For HgSe (zinc blende), we want a mean nearest-neighbour distance of 2.651 Å (within 0.002 Å) and ask which biaxial strain in the (111) plane gives it. Calculations with PBEsol in VASP were used to find out. The calculations could be done at -2.4, -1.2, 0 and +1.2 % only.

At +1.2 %, the result is 2.669 Å.

Since stretching a crystal usually moves its atoms apart and our value was too high, it made sense to try 0 % next. That run gave 2.661 Å.

A straight line through the last two runs reaches the target at about -1.5 %. The nearest setting we can use is -1.2 %, and it gives 2.650 Å.

This is close enough to 2.651 Å, and we are done after three runs.